The pressure is sought at which HgPbSeS (R3m) has a lattice parameter a of 4.0968 Å within 0.0030 Å. Each run is a PBEsol calculation in VASP. The choice of setting is restricted to 0, 1, 2 and 4 GPa.

At 0 GPa, the first result is 4.1154 Å.

The current value is too high. It is known that pressure usually shortens the lattice parameters, so the search moves to 1 GPa and obtains 4.0963 Å.

The target 4.0968 Å is met within the tolerance, which ends the search after two runs.

Interpolation between the runs puts exactly 4.0968 Å at about 0.97 GPa.